The aim here is to find the biaxial strain in the (0001) plane at which WS2 (P6_3/mmc) has a mean nearest-neighbour distance of 2.421 Å, within 0.001 Å, using PBE+D3(BJ) calculations in GPAW. Runs are possible at -2, -1, 0, +1 and +2 % and at no other setting.

At 0 %, the initial run yields 2.408 Å.

Because stretching a crystal usually moves its atoms apart and the current value is too low, the workflow selects +2 % as the next setting. It returns 2.421 Å.

This lies within the tolerance, so the search ends.